Screening crystals of space group Cmmm by Fermi velocity

Here the search runs over crystals, not settings: 13 crystals of space group Cmmm, each calculated in turn with SCAN in VASP 6.6.1, until one has a Fermi velocity of 5.8 ×10⁵ m/s within 0.1 ×10⁵ m/s. The structures themselves were relaxed with PBEsol, not with the method used for the values. We already have the mean atomic mass for all of them, as listed below.

```
candidate,mean atomic mass (u)
TiTaGe2,93.52
TiCo2Mo,65.42
VMo3,84.70
AlCo2Mo,60.20
Fe2GeO,50.08
VW3,150.62
TaCo2Mo,98.69
HfSi,103.29
Co2NiPt,92.91
TiVGe2,61.02
Co2WMo,99.41
VSi,39.51
TiNbGe2,71.51
```

Earlier results for crystals of space group Cmmm show that those with a higher mean atomic mass mostly have a higher Fermi velocity. We use this to guide the choice.

The calculation for TiNbGe2, the first candidate, gives 4.7 ×10⁵ m/s. Since the value is too low, the next candidate has a higher mean atomic mass: Co2WMo with 99.41 u, giving 5.8 ×10⁵ m/s. Co2WMo meets the target with 5.8 ×10⁵ m/s, after two runs.